Worked example: the thickness of a film with (111) faces at which Mg2Sc6O (Fm-3m) reaches a given density of states near the Fermi level

At what thickness of a film with (111) faces does the density of states near the Fermi level of Mg2Sc6O (Fm-3m) reach 1.70 states/eV per atom, to within 0.03 states/eV per atom? We answer this with calculations using PBEsol in the unnamed code. It should be borne in mind that the computations are limited to 5.2, 10.4, 15.6 and 20.8 Å.

We begin at 20.8 Å and obtain 1.10 states/eV per atom. With the first run made at a limit of the range and its value too low, settings on only one side are left for consideration. 15.6 Å is selected next. The result is 1.11 states/eV per atom. We moved in the right direction but fell short, and the next run is therefore at 10.4 Å. It yields 1.14 states/eV per atom. The direction was correct but the distance too small, so 5.2 Å comes next, giving 1.72 states/eV per atom. The target is reached at 5.2 Å, where the value is 1.72 states/eV per atom, after four runs.